**Candidates among crystals that contain magnesium for a specified minimum direct gap**

I search 12 crystals that contain magnesium for a minimum direct gap of 6.8 eV ± 0.2 eV, calculating one candidate after another with LDA in GPAW 26.7.0. Structures had been relaxed with r2SCAN prior to these runs.

Below, I list the known mean atomic mass of every candidate.

\begin{tabular}{lrr}
\hline
candidate & structure & mean atomic mass (u) \\
\hline
MgZnO2 & Cm & 30.42 \\
Mg2GeSnS6 & R3 & 43.23 \\
MgF2 & rutile & 20.77 \\
MgSe & rock salt & 51.64 \\
MgZn2O3 & P-3m1 & 33.84 \\
LiMg2InS4 & I-42m & 37.33 \\
MgCd4S5 & I-4 & 63.42 \\
NaLiMg2F6 & Amm2 & 19.25 \\
Mg3CdSeS3 & Amm2 & 45.06 \\
MgCdSeS & Pmm2 & 61.94 \\
MgTiO3 & P4mm & 24.03 \\
MgPbS2 & Pmmn & 73.91 \\
\hline
\end{tabular}

I rely on a trend from earlier results for crystals that contain magnesium: those whose mean atomic mass is higher mostly have a minimum direct gap that is smaller.

1. The first candidate is MgZnO2, and its minimum direct gap comes out as 2.1 eV.
2. That is too low, so I turn to a crystal with a lower mean atomic mass: NaLiMg2F6, at 19.25 u. It gives 6.9 eV.

This crystal meets the target, which ends the search after two runs.